For Si3SnO8 (P2/m) we ask which share of Si replaced by Ge gives a lattice parameter c of 9.113 Å within 0.010 Å. The answer comes from a series of SevenNet-0 calculations carried out in SevenNet 0.13.0. Our choice is restricted to 0, 33.3, 66.7 and 100 %, because these are the only settings at which a run can be done.

The starting run at 0 % comes out at 8.901 Å. With the first run at one end of the range giving too low a value, the search can only continue toward the other end. The next step is 33.3 %, which yields 9.005 Å. Drawing a straight line through the last two points, we expect the target at about 68 %. At 66.7 %, the nearest setting we can use, the result is 9.087 Å. The direction was right, the step too short. At 100 %, further on, the result is 9.152 Å. The settings 66.7 % and 100 % are neighbours, and 9.113 Å lies between their results. Since neither is close enough, we report 66.7 % as the nearest, with 9.087 Å. A straight line between the two results would give 9.113 Å at about 80 %.